The task is to find the biaxial strain in the (11-20) plane at which GaAlN2 (P3m1) has a minimum direct gap of 3.680 eV, within 0.020 eV. The calculations are carried out with HSE06@PBE in GPAW. Before these calculations, all structures were relaxed using PBE. The set of available settings is limited to -1.5, -0.75, 0, +0.75 and +1.5 %.

A first run at −1.5 % yields 4.124 eV. At the extreme setting the value is too high. With no setting further out to try, the search has to continue on the opposite side, and 0 % is the next candidate. Its result is 3.985 eV.

That moved the value the right way, though not far enough. Going further, to +0.75 %, gives 3.836 eV. A straight line through the last two runs reaches the target at about +1.54 %. The nearest available setting is +1.5 %, which gives 3.680 eV. That is within the tolerance, so the search finishes after four runs.